The task is to identify, among 10 films with (100) faces that contain silicon, one with a work function of 4.546 eV within 0.060 eV. Calculations with r2SCAN in VASP 6.6.1 are carried out for one candidate at a time. Earlier calculations provide the mean nearest-neighbour distance for every candidate, as set out in the following table.

```json
[
  {"candidate": "Co3Ni2Si10(100)", "crystal structure": "C2/m", "film": "10.9 Å", "mean nearest-neighbour distance (Å)": 2.2708},
  {"candidate": "Sc2AlSi2(100)", "crystal structure": "P4/mbm", "film": "9.8 Å", "mean nearest-neighbour distance (Å)": 2.5549},
  {"candidate": "Ti2PdPtSi2(100)", "crystal structure": "Pmn2_1", "film": "5.7 Å", "mean nearest-neighbour distance (Å)": 2.4527},
  {"candidate": "PdPtSiGe(100)", "crystal structure": "Pmn2_1", "film": "7.2 Å", "mean nearest-neighbour distance (Å)": 2.4010},
  {"candidate": "Ti2Ag2SiGe(100)", "crystal structure": "Pmn2_1", "film": "7.6 Å", "mean nearest-neighbour distance (Å)": 2.5459},
  {"candidate": "HfSi(100)", "crystal structure": "Pnma", "film": "10.2 Å", "mean nearest-neighbour distance (Å)": 2.5451},
  {"candidate": "Pt2SiGe(100)", "crystal structure": "Pmn2_1", "film": "7.3 Å", "mean nearest-neighbour distance (Å)": 2.4021},
  {"candidate": "Si7C(100)", "crystal structure": "C2/m", "film": "7.5 Å", "mean nearest-neighbour distance (Å)": 2.0560},
  {"candidate": "HfTiSi3Ge(100)", "crystal structure": "C2", "film": "4.3 Å", "mean nearest-neighbour distance (Å)": 2.4759},
  {"candidate": "TiNbSi2Ge2(100)", "crystal structure": "C2", "film": "4.3 Å", "mean nearest-neighbour distance (Å)": 2.5150}
]
```

Earlier results for films with (100) faces that contain silicon show that those with a larger mean nearest-neighbour distance mostly have a smaller work function, and this guides the choice of candidates.

The first candidate is HfTiSi3Ge(100), whose work function comes out as 4.126 eV. Because the result is too low, a candidate with a smaller mean nearest-neighbour distance followed, namely PdPtSiGe(100) with 2.4010 Å. The calculated value is 4.739 eV. From a linear estimate through the last two points, a mean nearest-neighbour distance of about 2.4246 Å is expected to meet the target. Pt2SiGe(100), with 2.4021 Å, lies closest, and it gave 4.858 eV. The result for Pt2SiGe(100) moved away from the target, contrary to the rule of thumb, which indicates that mean nearest-neighbour distance is not the only factor. The search continues. As the value is too high, the search moved to a larger mean nearest-neighbour distance, taking Ti2PdPtSi2(100) (2.4527 Å). The outcome was 4.526 eV. As this agrees with the target of 4.546 eV, the crystal in question is the one sought, found after four runs.